Finding the pressure that gives CdCl2 (R-3m) a chosen mean nearest-neighbour distance

The pressure is adjusted until the mean nearest-neighbour distance of CdCl2 (R-3m) lies within 0.003 Å of 2.593 Å. Each run uses PBE+D3 as implemented in GPAW. The search is restricted to 0, 1.5, 3 and 6 GPa, since runs are possible at these settings alone.

A first calculation is made at 0 GPa. It yields 2.655 Å. The last result was too high. The correction follows from the fact that pressure usually brings the atoms closer together. The next run was made at 3 GPa. This gave 2.621 Å.

A linear estimate from the last two results points to about 5.5 GPa. The run at 6 GPa, the closest available setting, gives 2.594 Å. This value is within the tolerance. The search ends after three runs.